## Finding the shear strain between [0001] and [1-100] that gives CdS (wurtzite) a wanted basal-plane lattice thermal conductivity at 300 K

At which shear strain between [0001] and [1-100] does the basal-plane lattice thermal conductivity at 300 K of CdS (wurtzite) reach 13.24 W/(m K), within 0.03 W/(m K)? This is answered with r2SCAN calculations in VASP 6.6.1. Possible runs are restricted to the settings 0, +0.75, +1.5 and +2.25 %.

Starting at 0 %, the value comes out as 14.43 W/(m K).

First run: extreme setting, value too high. Only the settings on one side remain, so +1.5 % comes next. Result: 13.30 W/(m K).

The direction was right but the step too small. A run at +2.25 % gives 13.23 W/(m K).

That is close enough to the target 13.24 W/(m K), and the search ends after three runs.